For Ga2In2Te3Se (Fmm2), the strain along [010] under uniaxial stress is sought at which the volume per atom equals 30.573 Å³, with a tolerance of 0.040 Å³. The values are obtained from calculations with PBE in VASP 6.6.1. Calculations can be performed only at the following settings: 0, +1.5, +3 and +4.5 %.

A first calculation is carried out at 0 % and returns 30.316 Å³. It is known that stretching a crystal usually gives it more volume. As the value at this stage is too low, the search proceeds to +1.5 %, which gives 30.589 Å³. With this result the target of 30.573 Å³ is met within the tolerance, and the search is complete. Interpolating between the calculated points, the target of exactly 30.573 Å³ would be reached at approximately +1.41 %.